**Finding the biaxial strain in the (0001) plane that gives AlBPN (P3m1) a chosen isotopically pure lattice thermal conductivity at 300 K**

The goal is the biaxial strain in the (0001) plane at which AlBPN (P3m1) has an isotopically pure lattice thermal conductivity at 300 K of 181 W/(m K), to within 3 W/(m K). Each run uses PET-MAD-S 1.6 in UPET. Runs are possible only at 0, +0.8, +1.6 and +2.4 %.

We start at 0 % and get 199 W/(m K). The result is too high, and the first run sat at the edge of the range. So only one direction is left. Running +1.6 % gives 161 W/(m K). Assuming a straight line through the last two runs, the target falls at about +0.76 %. The nearest setting, +0.8 %, gives 181 W/(m K). This meets the target, 181 W/(m K), within the tolerance. The search took three runs.

The runs, in the order they were carried out, are collected here.

| strain (%) | lattice thermal conductivity at 300 K, single isotopes (W/(m K)) |
|---|---|
| 0 | 199 |
| 1.6 | 161 |
| 0.8 | 181 |